Which of the crystals that contain lead has the desired transverse speed of sound

The target is a transverse speed of sound of 2.24 km/s, with a tolerance of 0.05 km/s, and the candidates are 8 crystals that contain lead. Their transverse speed of sound is calculated one by one with PBE in VASP 6.6.1. The mean atomic mass of every candidate is already known and is listed in the following table.

```json
[
  {"candidate": "Ca4SnPbO8 (P2/m)", "mean atomic mass (u)": 43.87},
  {"candidate": "Mg3Sn2PbSe6 (C2/m)", "mean atomic mass (u)": 82.61},
  {"candidate": "Ti2SnPbO6 (R-3)", "mean atomic mass (u)": 51.76},
  {"candidate": "Ba2TiPbO6 (Fm-3m)", "mean atomic mass (u)": 62.57},
  {"candidate": "SnPbBi2O6 (R-3)", "mean atomic mass (u)": 83.99},
  {"candidate": "GaPb2SbO6 (P4/mmm)", "mean atomic mass (u)": 70.19},
  {"candidate": "Cs2PbCl6 (Fm-3m)", "mean atomic mass (u)": 76.19},
  {"candidate": "CaPbF4 (P4/mmm)", "mean atomic mass (u)": 53.88}
]
```

Earlier results suggest a useful rule for crystals that contain lead: where the mean atomic mass is higher, the transverse speed of sound is mostly lower. The search followed this rule in choosing candidates.

For Ti2SnPbO6, the first candidate, the transverse speed of sound is 2.52 km/s. As this is above the target, the next candidate is CaPbF4, whose mean atomic mass of 53.88 u is higher. Its calculation yields 2.25 km/s. The result agrees with the target of 2.24 km/s within the tolerance, and the search among the crystals ends here.